Calculations with PBEsol, run in ABINIT, are used to find the pressure that gives Si2GeN4 (Pm) a minimum direct gap of 3.810 eV within 0.020 eV. Runs can be carried out at the following settings only: 0, 5, 10 and 15 GPa.

A first run is made at 0 GPa. It gives 3.614 eV.

The first value, obtained at the extreme setting, falls short of the target. Only one side is left open, and the next run, with 5 GPa, gives 3.816 eV.

This agrees with the target of 3.810 eV within the tolerance. The search stops.